**Crystals of space group P3m1: a search on maximum zone-centre phonon frequency without LO shift**

We look for a crystal among 13 crystals of space group P3m1 with a maximum zone-centre phonon frequency without LO shift of 341.4 cm⁻¹. A deviation of up to 20.0 cm⁻¹ is accepted. Each candidate is calculated separately with VASP at the PBE level.

We already have bulk moduli for all candidates from earlier calculations. They are listed below.

| candidate | bulk modulus (GPa) |
|---|---|
| Mg2PCl | 48.8 |
| CdHg2Te2Se | 37.4 |
| Hg3TeS2 | 43.3 |
| InBSbP | 69.6 |
| Mg2ZnTe2S | 39.3 |
| TaVC | 233.8 |
| MgZn2Se3 | 51.8 |
| YGaN2 | 118.5 |
| AlIn5P6 | 62.9 |
| ZrHfGeO6 | 224.1 |
| Mg2ZnCdS4 | 57.5 |
| ZnSiN2 | 166.5 |
| Al2Ga4As3P3 | 70.5 |

We pick candidates using earlier results for crystals of space group P3m1. In that group, bulk moduli and maximum zone-centre phonon frequencies without LO shift mostly rise together.

We start with Hg3TeS2. The result is 252.7 cm⁻¹. This is too low. So we pick a crystal with a higher bulk modulus: InBSbP, at 69.6 GPa. It gives 641.5 cm⁻¹. A straight line through the last two points hits the target near a bulk modulus of 49.3 GPa. The best remaining match is Mg2PCl, at 48.8 GPa. Its result is 339.1 cm⁻¹. This is the crystal the search was after. It took three runs to find it.